Screening crystals that contain niobium by formation energy

I have 11 crystals that contain niobium to choose from and want one with a formation energy of -0.5329 eV/atom, within 0.1000 eV/atom. The formation energy is calculated with r2SCAN in the unnamed code, candidate by candidate. The following table lists the mean nearest-neighbour distance for every candidate, as known from earlier calculations.

| candidate | structure | mean nearest-neighbour distance (Å) |
|---|---|---|
| NbAlCuRh | P4mm | 2.5968 |
| NbFeSb | half-Heusler | 2.5654 |
| SrNb2PbO6 | Fm-3m | 2.1917 |
| NbAl2 | I4/mmm | 2.7339 |
| Ta2Nb3 | R-3m | 2.8209 |
| NbSi2 | Cmcm | 2.5163 |
| NbGaO4 | P-4m2 | 1.9219 |
| Ta5NbC6 | P-3m1 | 2.2281 |
| TiTa2NbC4 | I-4m2 | 2.2047 |
| TaNb3Se8 | P2/m | 2.5584 |
| TaNb2 | I4/mmm | 2.8516 |

I choose the next candidate using a trend from earlier results: in crystals that contain niobium, a larger mean nearest-neighbour distance mostly comes with a higher formation energy. My first calculation is for NbGaO4, and it gives -2.4552 eV/atom. The result lies below the target. Next I take TaNb3Se8, with a larger mean nearest-neighbour distance of 2.5584 Å, and obtain -0.7851 eV/atom. If I draw a straight line through the last two results, the target falls at a mean nearest-neighbour distance of about 2.6545 Å. The closest remaining candidate is NbAlCuRh, at 2.5968 Å, and it yields -0.4850 eV/atom. This is the crystal I was looking for, so the search ends here.